Searching crystals of space group P-62m for a target elastic constant C44

The question is which of 9 crystals of space group P-62m has an elastic constant C44 of 61.0 GPa, within 4.0 GPa. We calculate the elastic constant C44 for one candidate at a time, with PBEsol in VASP.

We begin from values obtained in earlier calculations. The volume per atom of each candidate is shown below.

```
candidate	volume per atom (Å³)
Mg4AsBr3Cl2	26.316
InPd5	15.269
Ta5NbN6	11.236
Sc6GaTe2	21.702
NbWSi	15.180
PdPtSi	14.190
Zr3Al3Cu2Pd	16.602
CaCuP	16.838
ZrTiSi	17.171
```

To guide the choice, we rely on a trend seen in earlier results for crystals of space group P-62m: where the volume per atom is larger, the elastic constant C44 is mostly lower.

For PdPtSi, the first candidate, the elastic constant C44 is 103.1 GPa. That is too high, so a crystal with a larger volume per atom is next: ZrTiSi, with a volume per atom of 17.171 Å³. It gives 108.7 GPa. ZrTiSi does not follow the rule of thumb: its result lies further from the target. This shows that the volume per atom is not all that matters. The search continues. Since we are above the target, we move to a larger volume per atom. Sc6GaTe2, at 21.702 Å³, gives 58.2 GPa. That meets the target of 61.0 GPa, so the search stops with this crystal.